Searching films with (0001) faces for a given surface energy

The question is which of 14 films with (0001) faces has a surface energy of 2.8 J/m², within 0.1 J/m². The surface energy is calculated with rigid-ion Morse in LAMMPS 22 Jul 2025, for one candidate at a time. Earlier calculations give the mean nearest-neighbour distance for every candidate. They are listed below.

| candidate | crystal structure | film | mean nearest-neighbour distance (Å) |
|---|---|---|---|
| SiO2(0001) | P3_221 | 7.4 Å | 1.54 |
| Ti3Zn2O8(0001) | R-3m | 14.1 Å | 1.95 |
| Al2O3(0001) | R-3c | 17.5 Å | 1.78 |
| Li2MnO2(0001) | P-3m1 | 10.5 Å | 2.03 |
| TiNiO3(0001) | R-3 | 9.2 Å | 1.84 |
| ZnSnO3(0001) | R-3 | 14.3 Å | 2.00 |
| MgTiO3(0001) | R-3 | 13.9 Å | 1.93 |
| Sc2O3(0001) | R-3c | 4.7 Å | 1.99 |
| MgSiO3(0001) | R-3 | 4.6 Å | 1.84 |
| TiZnO3(0001) | R-3 | 9.2 Å | 1.93 |
| Gd2O3(0001) | R-3c | 5.0 Å | 2.15 |
| MgSnO3(0001) | R-3 | 13.9 Å | 2.01 |
| MgGeO3(0001) | R-3 | 13.9 Å | 1.88 |
| TiCoO3(0001) | R-3 | 9.3 Å | 1.93 |

Among films with (0001) faces, the mean nearest-neighbour distance and the surface energy mostly move in opposite directions. So a larger mean nearest-neighbour distance points to a lower surface energy. This guides the next choice. The search begins with Gd2O3(0001), which gives 1.2 J/m². The result is too low. The next candidate is Al2O3(0001), with a smaller mean nearest-neighbour distance of 1.78 Å. It gives 2.7 J/m². So this crystal meets the target of 2.8 J/m². The search stops.